Which of the crystals that contain scandium has the desired minimum direct gap?

The aim was to find, among 9 crystals that contain scandium, a crystal whose minimum direct gap is 0.48 eV to within 0.04 eV. Each candidate was calculated separately using vdW-DF-C09 in SIESTA. From earlier calculations, the volume per atom is already available for all candidates:

<table>
<tr><th>candidate</th><th>volume per atom (Å³)</th></tr>
<tr><td>Sc2GeSb2Se7 (P-3m1)</td><td>25.08</td></tr>
<tr><td>Sc2Se3 (R-3m)</td><td>23.46</td></tr>
<tr><td>Sc2Ge2O5 (P-3m1)</td><td>12.84</td></tr>
<tr><td>ScGaCu2O4 (P-3m1)</td><td>11.84</td></tr>
<tr><td>Sc2Ge2S5 (P-3m1)</td><td>20.45</td></tr>
<tr><td>ScGe2SbS5 (P3m1)</td><td>21.12</td></tr>
<tr><td>Mg2ScTaO6 (Fm-3m)</td><td>12.47</td></tr>
<tr><td>Sc2Ge2Se5 (P-3m1)</td><td>23.47</td></tr>
<tr><td>ScGe2SbTe5 (P3m1)</td><td>29.04</td></tr>
</table>

For crystals that contain scandium, previous results indicate that the volume per atom and the minimum direct gap tend to move in opposite directions: where the volume per atom is larger, the minimum direct gap is mostly smaller. This informs the order of candidates.

1. For the first candidate, ScGaCu2O4, the minimum direct gap comes out as 1.51 eV.
2. Since the result is above the target, I chose a crystal with a larger volume per atom, namely Sc2GeSb2Se7 (25.08 Å³), which gave 0.50 eV.

This crystal is therefore the one that was sought.